## MgCd2Se3 (P3m1): adjusting strain along [1-100] under uniaxial stress to reach a wanted minimum direct gap

At what strain along [1-100] under uniaxial stress does the minimum direct gap of MgCd2Se3 (P3m1) come to 0.90 eV, within 0.01 eV? Calculations with PBEsol in VASP will settle this. The calculations are limited to a fixed set of settings, namely 0, +1.5, +3 and +4.5 %, and no values in between are available.

At +4.5 %, the starting point, the result is 0.78 eV. The first run used a setting at one end of the available range, and its value came out too low. Only settings on one side remain, so the next run uses +3 %. It gives 0.84 eV. If we draw a straight line through the last two points, it meets the target near +1.5 %. We take +1.5 %, the closest setting we have, and obtain 0.90 eV. With this the target of 0.90 eV is reached within the tolerance, and the search ends after three runs.

In order of execution, the runs discussed so far are summarised below.

```
strain (%)  minimum direct gap (eV)
4.5                            0.78
3                              0.84
1.5                            0.90
```